Among 11 crystals of space group Imm2 that contain oxygen, the one with a band gap of 1.58 eV, within 0.20 eV, is sought. The band gap is calculated for one candidate at a time with PBEsol in SIESTA 5.4.2.

For each candidate, the formation energy has been obtained in earlier calculations. These values are collected in the table below.

| candidate | formation energy (eV/atom) |
|---|---|
| CdWPb2O6 | -1.655 |
| BaSrHf2O6 | -3.602 |
| BaSrTi2O6 | -3.404 |
| LiTi2O4 | -2.981 |
| LaAl2BiO6 | -2.827 |
| LuYAl2O6 | -3.464 |
| ScAl2GaO6 | -2.905 |
| W2SiSnO8 | -1.941 |
| Mg2Zn3O5 | -2.002 |
| MgZn3O4 | -1.843 |
| BaSrZr2O6 | -3.521 |

Earlier results for crystals of space group Imm2 that contain oxygen show that those with a higher formation energy mostly have a smaller band gap. This was used to guide the choice of candidates.

The first candidate is BaSrHf2O6, for which a band gap of 3.79 eV is obtained. As the value exceeds the target, a candidate with a higher formation energy is chosen, namely LaAl2BiO6 (-2.827 eV/atom), which yields 2.66 eV. From a linear estimate, a formation energy of about -2.086 eV/atom is expected to give the target. The calculation is therefore performed for Mg2Zn3O5 (-2.002 eV/atom), the closest remaining candidate, giving 1.67 eV. This crystal is thus the one sought, and no further candidates were calculated. In total, three runs were made.